Looking through crystals that contain gallium for a given shear modulus

Among 10 crystals that contain gallium, I searched for one with a shear modulus of 32 GPa, to within 2 GPa, calculating candidates one by one with MACE-MPA-0 in MACE.

Earlier calculations give the following volume per atom for the candidates:

<table>
<tr><th>candidate</th><th>structure</th><th>volume per atom (Å³)</th></tr>
<tr><td>MgScGaO4</td><td>Imma</td><td>11.5</td></tr>
<tr><td>MnGaNi2</td><td>Heusler</td><td>12.3</td></tr>
<tr><td>GaInSe3</td><td>P6_3/mmc</td><td>25.6</td></tr>
<tr><td>AlGaIn2O4</td><td>P-3m1</td><td>13.0</td></tr>
<tr><td>Zn4Ga2O7</td><td>P6_3/mmc</td><td>11.7</td></tr>
<tr><td>ZnGaCuIr</td><td>I-4m2</td><td>13.7</td></tr>
<tr><td>Ga3InAs4</td><td>Pm-3m</td><td>20.3</td></tr>
<tr><td>ScGa2InO6</td><td>Imm2</td><td>11.7</td></tr>
<tr><td>ZnGaFe6</td><td>P2/m</td><td>12.4</td></tr>
<tr><td>LaScAlGaO6</td><td>R3</td><td>11.2</td></tr>
</table>

Earlier results for crystals that contain gallium show that those with a larger volume per atom mostly have a lower shear modulus. I use this to guide the choice. Starting with MgScGaO4, I obtain a shear modulus of 71 GPa. To bring the value down I go to a larger volume per atom: Ga3InAs4 at 20.3 Å³ gives 32 GPa. I stopped here, since this crystal fits the target of 32 GPa.